# Finding a given minimum direct gap among crystals of space group R-3m

Which of 10 crystals of space group R-3m has a minimum direct gap of 2.963 eV, within 0.300 eV? The minimum direct gap is calculated with r2SCAN+D3(BJ) in GPAW 26.7.0, one candidate at a time. We start from earlier calculations of the volume per atom. The table gives it for every candidate.

```
candidate  volume per atom (Å³)
Bi2Se3                    28.91
Bi2Te3                    34.75
Bi2TeSe2                  30.71
AgBiF4                    15.39
CsRbH2                    28.86
NaHF2                     11.48
Sb2S3                     24.11
GaP                       20.36
Bi2S3                     26.05
LiHF2                      8.31
```

The choice is guided by earlier results. For crystals of space group R-3m, a larger volume per atom mostly means a smaller minimum direct gap.

The first candidate is Sb2S3. Its minimum direct gap comes out at 0.526 eV. This is too low. The next candidate should have a smaller volume per atom. AgBiF4, at 15.39 Å³, gives 2.820 eV. The result matches the target within the tolerance. The search ends with this crystal after two runs.